### Finding the pressure that gives KBr (rock salt) a chosen effective hole mass

I tried to determine the pressure at which KBr (rock salt) reaches an effective hole mass of 1.19 mₑ, allowing a deviation of 0.01 mₑ. All runs were done with PBEsol+D3(BJ) in PySCF. For the geometry of each crystal I used structures relaxed earlier with r2SCAN. Runs were possible only at 0, 1, 2 and 4 GPa, so I had to choose from these values.

My first run, at 2 GPa, gave 1.11 mₑ.

The first result was too low. To see which direction would bring it up, I also calculated at 1 GPa and got 1.18 mₑ.

Because this result is within the tolerance of the target, I did not need any further runs.